Finding a wanted defect formation energy among sulfur vacancies

We search 10 sulfur vacancies for one with a defect formation energy of 3.386 eV, within 0.080 eV. Each candidate is calculated in turn with PBE+D3(BJ) in VASP. Here are the maximum shifts of a host atom of the candidates, from calculations done before.

| candidate | crystal structure | defect | max. shift of a host atom (Å) |
|---|---|---|---|
| NbS2 | CdI2 type | S vacancy, +1% biaxial strain in the (0001) plane, cell of 26 atoms | 0.4 |
| W4SeS7 | P3m1 | S vacancy (site 5 of 7), cell of 47 atoms | 0.1 |
| Ga2In2Se3S | P3m1 | S vacancy, cell of 31 atoms | 0.1 |
| Ta2Se3S | P3m1 | S vacancy, cell of 23 atoms | 0.1 |
| ZrSn4S10 | P-3m1 | S vacancy (site 3 of 5), cell of 44 atoms | 0.7 |
| Ta2WMoS8 | Pmm2 | S vacancy (site 2 of 4), cell of 23 atoms | 0.3 |
| WTeS | P-6m2 | S vacancy, cell of 23 atoms | 0.0 |
| WMo3Se2S6 | Pmm2 | S vacancy (next to 1 Mo and 2 W), cell of 23 atoms | 0.1 |
| Sb4S4I3Br | Pm | S vacancy (site 3 of 4), cell of 23 atoms | 0.5 |
| Mo4Te2SeS5 | P3m1 | S vacancy (site 4 of 5), cell of 35 atoms | 0.2 |

For sulfur vacancies, earlier results suggest that as the maximum shift of a host atom rises, the defect formation energy tends to fall. That helps in choosing which candidate to try. First we calculate the S vacancy in Ta2Se3S and obtain 3.564 eV. We need a lower value, so we choose the S vacancy in Mo4Te2SeS5 with its larger maximum shift of a host atom of 0.2 Å. It gives 3.368 eV. With 3.368 eV, the S vacancy in Mo4Te2SeS5 meets the target of 3.386 eV, after two runs.